We wish to determine the share of La replaced by Sc for which LaLuS3 (Pnma) has a lattice parameter c of 6.55 Å, allowing a tolerance of 0.02 Å. Each trial is a calculation with r2SCAN, carried out in VASP. Only the settings 0, 25, 50, 75 and 100 % may be used for runs. Intermediate values are not accessible.

The first run, at 25 %, gives 6.63 Å. Because the value is too high and its dependence on the setting is not yet known, a second run follows at 75 %. It gives 6.46 Å. A straight line through the last two runs reaches the target at about 49 %. The nearest available setting is 50 %, which gives 6.55 Å. This value is close enough to 6.55 Å, and the search is complete after three runs.